# Finding a crystal with a set density among crystals of four elements

This section searches 12 crystals of four elements for a density of 5.405 g/cm³, within 0.100 g/cm³. Each candidate is calculated in turn with r2SCAN+D3(BJ)-ATM in the unnamed code. The mean atomic mass is known for all candidates. The table lists it.

```
candidate,structure,mean atomic mass (u)
LiSiNO,Pca2_1,16.3
MgZrTiO5,Cmc2_1,30.4
KLaHf2O6,P4/mmm,63.1
In6Sb2As3P,Cm,99.0
TiNbSi3Ge,C222,49.6
SrAlGaSe4,P4/nbm,71.5
BaHfAl2O6,R32,46.6
BaTiAl2O6,R32,33.5
AlGaAu2O4,R-3m,69.3
ZnAlNO,Pca2_1,30.6
In4SbAs2P,Amm2,95.2
Ga2CuPSe2,I-4m2,65.3
```

For crystals of four elements, earlier results link mean atomic mass and density. A higher value of one mostly comes with a higher value of the other. The choice of candidates follows this.

A first calculation for SrAlGaSe4 yields a density of 4.467 g/cm³.

The value is below the target. The next candidate should have a higher mean atomic mass. In4SbAs2P has 95.2 u, and it gives 5.436 g/cm³.

The result matches the target of 5.405 g/cm³ within the tolerance. The search ends with this crystal.